Finding the strain along [001] under uniaxial stress that gives InN (rock salt) the wanted transverse strain

Let's find, for InN (rock salt), the strain along [001] under uniaxial stress at which the transverse strain is -0.438 %, allowing 0.050 % either way. The calculations are done with PBEsol in SIESTA 5.4.2. Before guessing, remember that the setting can only be -1.6, -0.8, +0.8 and +1.6 %, because those are the runs we are able to do.

Starting with +0.8 %, the result is -0.231 %. With the value too high, and given that a crystal that is stretched in one direction usually shrinks across it, the next setting to try is +1.6 %. It gives -0.453 %. That is within the tolerance, so we stop.